Finding the biaxial strain in the (001) plane that gives Al2GaInP4 (Cm) a wanted density

The question here is which biaxial strain in the (001) plane gives Al2GaInP4 (Cm) a density of 3.663 g/cm³, within 0.010 g/cm³. We calculate the density with PBEsol, using VASP 6.6.1. The calculations are possible at -4.5, -3, -1.5 and 0 % and at no other setting.

The search starts at 0 %, where the result is 3.498 g/cm³.

The current value is too low, and stretching a crystal usually lowers its density. The next setting is therefore -3 %. It returns 3.624 g/cm³.

From a linear estimate based on the last two runs, we expect the target near -3.9 %. We run at -4.5 %, the closest available setting, and obtain 3.690 g/cm³.

The search ends here without a setting that works. Between -4.5 % and -3 % the result crosses 3.663 g/cm³, but both values fall outside the tolerance. Of the two, -4.5 % comes closest with 3.690 g/cm³. A straight line between them hits the target at roughly -3.9 %.